Tuning the mean nearest-neighbour distance of Zn2SeS (P3m1) by thickness of a film with (11-20) faces

The question is: what thickness of a film with (11-20) faces brings the mean nearest-neighbour distance of Zn2SeS (P3m1) to 2.298 Å, to within 0.002 Å? The calculations use PET-MAD-S 1.6 in UPET. The available settings are 3.9, 5.8, 7.8 and 9.7 Å. Values between them cannot be run.

At 9.7 Å, the first run gives 2.334 Å. The result of the first run, made at the edge of the range of settings, was above the target. This leaves settings on one side only. Of these, 5.8 Å is run next, with the result 2.319 Å.

The direction was right, but the step was too small. A run at 3.9 Å, further in the same direction, gives 2.297 Å. This is within the tolerance, so the search ends.